### Matching a target minimum direct gap within a set of crystals that contain arsenic

Which of 10 crystals that contain arsenic has a minimum direct gap of 0.97 eV, within 0.05 eV? To find out, we calculate the minimum direct gap for one candidate after another with PBEsol in GPAW 26.7.0.

From previous calculations we already know the formation energy of each candidate. These values are listed here.

| candidate | structure | formation energy (eV/atom) |
|---|---|---|
| AlGaBAs3 | P3m1 | −0.0561 |
| GaInAsP | Pmm2 | −0.2569 |
| Al5InSb4As2 | Cm | −0.1810 |
| Rb2Ca2SbAs | P4mm | −0.8183 |
| NaCaAs | P4/nmm | −0.7358 |
| K4ZnAsP | R3m | −0.3998 |
| Li7NbAs4 | C2/c | −0.6606 |
| Al5InAs3P3 | Cm | −0.4410 |
| Al2AsP | Cc | −0.5008 |
| BiAsO4 | I4_1/a | −1.3320 |

The choice is guided by a pattern seen in earlier results for crystals that contain arsenic: a higher formation energy mostly comes with a smaller minimum direct gap.

A first calculation for GaInAsP gives a minimum direct gap of 0.27 eV. Below target. A candidate with a lower formation energy is taken: Li7NbAs4, formation energy = −0.6606 eV/atom, giving 1.51 eV. The linear estimate from the last two results is a formation energy of about −0.4848 eV/atom, so we take Al2AsP, whose formation energy of −0.5008 eV/atom is nearest among those left. It gives 1.33 eV. Because the result is too high, we choose K4ZnAsP next, whose formation energy of −0.3998 eV/atom is higher. Its value is 0.96 eV. This crystal therefore fulfils the search, which ends after four runs.